# Looking through crystals that contain nitrogen for a crystal of the right elastic constant C44

Here the search is over 11 crystals that contain nitrogen for an elastic constant C44 of 133.33 GPa, allowing 4.00 GPa. The calculations are done one at a time with PBEsol in GPAW.

Here is the formation energy for each candidate, taken from earlier calculations:

<table>
<tr><th>candidate</th><th>structure</th><th>formation energy (eV/atom)</th></tr>
<tr><td>ZnSiN2</td><td>P3m1</td><td>-0.56</td></tr>
<tr><td>ZrTiN2</td><td>P4/mmm</td><td>-1.86</td></tr>
<tr><td>AlNO4</td><td>P3_221</td><td>-1.07</td></tr>
<tr><td>Ge3N4</td><td>P6_3/m</td><td>-0.14</td></tr>
<tr><td>ScN</td><td>zinc blende</td><td>-1.70</td></tr>
<tr><td>MgGeN2</td><td>I-42d</td><td>-0.65</td></tr>
<tr><td>YScAlN3</td><td>P3m1</td><td>-1.61</td></tr>
<tr><td>Al2PN</td><td>P3m1</td><td>-0.68</td></tr>
<tr><td>ScInN2</td><td>R-3m</td><td>-0.92</td></tr>
<tr><td>Cu2CN2</td><td>I4/mmm</td><td>0.39</td></tr>
<tr><td>Zr3TiN4</td><td>Pm-3m</td><td>-1.90</td></tr>
</table>

Earlier results for crystals that contain nitrogen suggest that a higher formation energy usually goes with a lower elastic constant C44, and we use that to guide the choice.

I started with ScN, whose elastic constant C44 comes out as 70.19 GPa. That is too low, so the next candidate should have a lower formation energy: Zr3TiN4, with -1.90 eV/atom. It gives 131.43 GPa. So this is the one, and the search ends after two runs.